Finding the thickness of a film with (100) faces that sets the band gap of LiSiNO (Pca2_1)

The task is to find the thickness of a film with (100) faces at which LiSiNO (Pca2_1) has a band gap of 3.61 eV, within 0.01 eV. Each trial is a PBEsol calculation in Quantum ESPRESSO. Runs are available at 5.2, 7.8, 10.4 and 13 Å only, so the answer must be sought among these settings.

The first run, at 7.8 Å, gives 3.55 eV. Too low so far. To learn which way the value moves, we add a run at 5.2 Å, which yields 3.50 eV.

The last step went the wrong way, so the next run is on the other side, at 13 Å. It gives 3.65 eV. With the target bracketed by 7.8 Å and 13 Å, the next trial is at 10.4 Å, which returns 3.61 eV. This lies within the tolerance, so we are finished after four runs.